We want to know at which biaxial strain in the (010) plane the mean nearest-neighbour distance of In8AsP7 (Cm) comes to 2.555 Å, allowing a deviation of 0.002 Å. Calculations with PBE in VASP 6.6.1 give the answer. The runs can only be made at the following settings: -3, -2, -1 and 0 %.

The first run, at 0 %, gives 2.584 Å.

We know that stretching a crystal usually moves its atoms apart. With the current value too high, this points to -1 % as the next setting, which gives 2.569 Å.

A straight line through the last two runs reaches the target at about -1.9 %. The nearest available setting is -2 %, which gives 2.554 Å.

This is within the tolerance, so the search ends after three runs.